The task here is to find the share of Pd replaced by Au at which Pd (fcc) has a bulk modulus of 206.6 GPa, allowing 1.0 GPa either way. The calculations use PBEsol in Quantum ESPRESSO. The settings at which I am able to carry out runs are 0, 25, 50, 75 and 100 %.

A run at 25 % comes first, and it yields 198.3 GPa. Since the result lies below the target and one run says nothing about the direction, I add a run at 50 %, which gives 192.7 GPa.

The last step went the wrong way, so I try 0 %, on the other side. It gives 206.5 GPa. This is within the tolerance, so the search ends here.